This search looks among 9 crystals of space group P3m1 that contain copper for a mean nearest-neighbour distance of 2.4905 Å within 0.0400 Å. Each candidate is calculated in turn with PBE in SIESTA 5.4.2. For all candidates the mean atomic mass is known in advance, as the table shows.

| candidate | mean atomic mass (u) |
|---|---|
| CuAuI2 | 128.58 |
| SrMgCuP2 | 47.48 |
| Al2CuPt | 78.15 |
| SrMgCuBi2 | 118.69 |
| CdCu3Se2S2 | 65.64 |
| ZnCuO2 | 40.23 |
| GaCuO2 | 41.32 |
| SrMgCuAs2 | 65.06 |
| SrMgCuSb2 | 83.80 |

Earlier results for crystals of space group P3m1 that contain copper show that those with a higher mean atomic mass mostly have a larger mean nearest-neighbour distance. This guides the choice among the candidates.

Starting with ZnCuO2, the calculation gives 1.9699 Å.

The value lies below the target. A candidate with a higher mean atomic mass is needed. Al2CuPt, at 78.15 u, gives 2.5732 Å.

From the last two results, a straight line points to a mean atomic mass of about 72.95 u. Closest to that is CdCu3Se2S2, with 65.64 u, which gives 2.3432 Å.

With three runs completed, the search comes to an end without finding the wanted crystal. Both the results and the rule behind the search point to a mean atomic mass between 65.64 u and 78.15 u. Among the candidates not yet computed, none has a value in that interval. The best result remains Al2CuPt's, with 2.5732 Å.